Goal: find the pressure at which the density of YCd4SbO4 (P4/mmm) reaches 7.371 g/cm³, within 0.020 g/cm³. We run PBEsol calculations in SIESTA. The only settings we can calculate are 0, 2.5, 5 and 7.5 GPa.

First run at 0 GPa: 6.898 g/cm³. We know that pressure raises the density. With the value too low, the next setting is 2.5 GPa, and it returns 7.075 g/cm³. The linear estimate from the last two runs points to 6.7 GPa. We run at 7.5 GPa, the closest setting we have, and get 7.376 g/cm³. Target reached: 7.5 GPa gives 7.376 g/cm³. Total: three runs.